### Finding the strain along [11-20] under uniaxial stress that gives Mo2SeS3 (P3m1) a wanted minimum direct gap

The aim is to find the strain along [11-20] under uniaxial stress at which Mo2SeS3 (P3m1) has a minimum direct gap of 1.22 eV, to within 0.01 eV. Runs are made with LDA in PySCF 2.15.1. Before these calculations, the structures had been relaxed with PBE+D3(BJ). Possible runs are restricted to the settings 0, +1.2, +2.4 and +3.6 %.

A first calculation at 0 % gives 1.34 eV. Next run: +1.2 %, which gives 1.28 eV. It was chosen because the first run used a setting at one end of the range and gave too high a value, so all remaining candidates lie on one side. A straight line through the last two runs reaches the target at about +2.4 %. The nearest available setting is +2.4 %, which gives 1.22 eV. This is within the tolerance, so the search stops here.

The table below lists all runs described above, in the order in which they were made.

```
strain (%)  minimum direct gap (eV)
0                              1.34
1.2                            1.28
2.4                            1.22
```